# Band gap among crystals of space group I-4m2

For 13 crystals of space group I-4m2, the band gap is not yet known. The crystal that reaches 1.655 eV, within 0.100 eV, is located by calculating the candidates successively with PBE in ABINIT 10.8.3.

The mean atomic mass is already known for each candidate and is listed below:

```
candidate   mean atomic mass (u)
AlGa4P5                     46.1
NbAlSi2O8                   25.3
Cd3Te2S                    104.1
HfTiSiGeO8                  37.9
Al5As2N3                    32.7
Zn2CdO3                     48.5
Zn2CdS3                     56.6
Cd5TeSe4                   100.6
GaIn2N3                     56.9
CdHg2Te2Se                 141.3
Zr2TiSiO8                   32.2
Zn2CdSe3                    80.0
TaNbB2O8                    35.3
```

For crystals of space group I-4m2, previous results indicate that the band gap is mostly smaller where the mean atomic mass is higher. The choice of the next candidate is based on this trend. Starting with Cd3Te2S, one obtains a band gap of 0.481 eV. Since the value is too low, GaIn2N3 is calculated next, its mean atomic mass (56.9 u) being lower. The result is 0.000 eV. The calculation for GaIn2N3 does not follow the rule of thumb, as the result moves away from the target. Other factors besides the mean atomic mass are evidently involved, and further candidates are considered. Being too low, this result points to a crystal with a lower mean atomic mass. The choice falls on Zr2TiSiO8 (32.2 u), which yields 3.559 eV. On a linear estimate from the two most recent results, the target corresponds to a mean atomic mass near 45.4 u. The closest remaining candidate is AlGa4P5, at 46.1 u. Its result is 1.618 eV. This crystal is the one sought, and the search concludes after four runs.